This search covers 11 crystals of space group Imma. The target is a density of 7.90 g/cm³, within 0.20 g/cm³. PET-OMat-S calculations in UPET 0.3.1 are run for one candidate at a time. For every candidate, the mean atomic mass is known in advance. It is listed below.

```
candidate	mean atomic mass (u)
YScN2	40.5
KPbBi	151.8
Al2CuO4	25.9
MnFeAgO4	40.4
CrCuSnS4	51.8
ZrVW	108.7
ZnSiH6	12.4
CeCrRu	97.7
LaMnCo	84.3
PtSnSe4	104.9
WMoO6	47.0
```

Earlier results for crystals of space group Imma show that those with a higher mean atomic mass mostly have a higher density. This trend guides the choice of candidates. The search begins with CrCuSnS4, which gives a density of 4.49 g/cm³. The result falls short of the target. So we choose ZrVW, whose mean atomic mass is higher at 108.7 u. Its result is 10.21 g/cm³. The target is estimated at a mean atomic mass of about 85.7 u by a straight line through the last two points, and LaMnCo, with 84.3 u, is the closest remaining choice. It gives 7.98 g/cm³. This matches the target of 7.90 g/cm³ within the tolerance. It is the crystal that was sought.